## Screening crystals that contain cadmium by band gap

We look for the crystal among 12 crystals that contain cadmium whose band gap is 3.0 eV, within 0.1 eV, and calculate the band gap of one candidate at a time with vdW-DF2 in SIESTA. The crystal structures rest on a relaxation with PBE, carried out before the present calculations. For every candidate, the mean atomic mass is available beforehand and appears in the table below.

| candidate | structure | mean atomic mass (u) |
|---|---|---|
| Zn3CdO4 | Amm2 | 46.57 |
| Ba2CdB6O12 | R-3 | 30.66 |
| ZnGa4CdO8 | F-43m | 41.76 |
| MnCdTe2 | R3m | 105.64 |
| MgCd3O4 | P-43m | 53.19 |
| Be3CdHgSe5 | Imm2 | 73.49 |
| Mn2CdNi | P4/mmm | 70.24 |
| ZnAl4CdO8 | F-43m | 29.55 |
| HfIn2CdO6 | P-6m2 | 61.65 |
| CdS | wurtzite | 72.23 |
| ScCd3Ag4 | Im-3m | 101.71 |
| Sc4ZnCdO8 | F-43m | 34.69 |

The search draws on a trend among crystals that contain cadmium: in earlier results, those with a higher mean atomic mass mostly show a smaller band gap.

The search starts with Be3CdHgSe5, whose band gap comes out at 1.4 eV. Since the value is too low, the search moves to Zn3CdO4, whose mean atomic mass is lower at 46.57 u. Its result is 0.4 eV. The calculation for Zn3CdO4 departs from the target instead of approaching it. Other factors besides the mean atomic mass clearly play a part, and the search proceeds. To raise the result, the next candidate is ZnAl4CdO8, whose mean atomic mass of 29.55 u is lower. It gives 3.3 eV. The last two results, joined by a straight line, reach the target at a mean atomic mass of about 31.31 u. Next comes Ba2CdB6O12, the closest left at 30.66 u, which gives 4.3 eV. Against expectation, Ba2CdB6O12 lands further from the target. The mean atomic mass alone does not govern the result, so we keep searching. Since the value is too high, the search moves to ZnGa4CdO8, whose mean atomic mass is higher at 41.76 u. Its result is 1.8 eV. The linear estimate from the two latest results points to a mean atomic mass near 36.43 u. The closest remaining candidate is Sc4ZnCdO8, at 34.69 u, which yields 3.0 eV. This crystal fits the target of 3.0 eV, and the search concludes after six runs in total.